Target: a lattice parameter a of 4.07 Å for Au (fcc), with a tolerance of 0.01 Å. We vary the share of Au replaced by Pd and calculate each case with PBEsol in SIESTA 5.4.2. Only 0, 12.5, 62.5, 75 and 100 % are possible settings for a run here.

Run one, at 0 %: 4.10 Å. The first run used an end of the available range and gave a value above the target. Only settings on one side remain, so 12.5 % is run next. It gives 4.07 Å. The result matches 4.07 Å within the tolerance, which ends the search after two runs.